For TiPt3 (Cu3Au type), which biaxial strain in the (001) plane gives an in-plane stress of -10.5 GPa within 0.9 GPa? Calculations with r2SCAN in VASP decide. Restriction: the setting is limited to -2.4, -1.2, +1.2 and +2.4 %.

Starting at +2.4 %: 7.6 GPa.
Result so far: too high. Known relation: more stretching needs more tensile stress. Next setting accordingly: +1.2 %. Value: 4.0 GPa.
The linear estimate is about -3.6 %, and the nearest setting available is -2.4 %. It gives -10.3 GPa.
This is close enough to the target, and the search ends here after three runs.

Each run described above appears below, listed in the order it was made.

| strain (%) | in-plane stress (GPa) |
|---|---|
| 2.4 | 7.6 |
| 1.2 | 4.0 |
| -2.4 | -10.3 |